The aim is the strain along [001] under uniaxial stress that brings the mean nearest-neighbour distance of MnFe2Ni5Pt2 (P4mm) to 2.501 Å, within 0.001 Å. Calculations with PBEsol in VASP answer this. Computations were restricted to -3.6, -2.4, -1.2 and 0 %.

The first run, at −1.2 %, gives 2.494 Å. The result is too low. It is known that stretching a crystal usually moves its atoms apart, which points to 0 %. The run at 0 % gives 2.501 Å. The target of 2.501 Å is thus met within tolerance, after two runs.